**Finding a target Fermi velocity among crystals that contain nitrogen**

This search goes through 8 crystals that contain nitrogen, calculating the Fermi velocity of each in turn with revPBE in Quantum ESPRESSO 7.5, until one reaches 8.7 ×10⁵ m/s within 0.2 ×10⁵ m/s. Geometries come from an earlier relaxation with PBE. Each candidate's mean atomic mass is known in advance and listed below.

| candidate | structure | mean atomic mass (u) |
|---|---|---|
| ZrMoN2 | P-6m2 | 53.8 |
| ZrCrN2 | P-6m2 | 42.8 |
| HfN | rock salt | 96.2 |
| ZrWN2 | P-6m2 | 75.8 |
| NbN | zinc blende | 53.5 |
| WMoN2 | P-3m1 | 77.0 |
| NbN | NiAs type | 53.5 |
| NbN | wurtzite | 53.5 |

Among crystals that contain nitrogen, earlier results show that a higher mean atomic mass mostly goes with a higher Fermi velocity, and the choice follows this.

1. The first candidate is NbN (zinc blende), and its Fermi velocity comes out as 3.7 ×10⁵ m/s.
2. That is too low, so a crystal with a higher mean atomic mass is next: HfN, whose mean atomic mass is 96.2 u. It gives 10.6 ×10⁵ m/s.
3. With the value too high, WMoN2 is tried next for its lower mean atomic mass of 77.0 u. Result: 7.2 ×10⁵ m/s.

Between 77.0 u and 96.2 u is where the mean atomic mass of the wanted crystal should lie, judging by the results so far and the rule used for the search. No untried candidate lies in that range, so the search ends without a result. The closest value, 7.2 ×10⁵ m/s, belongs to WMoN2.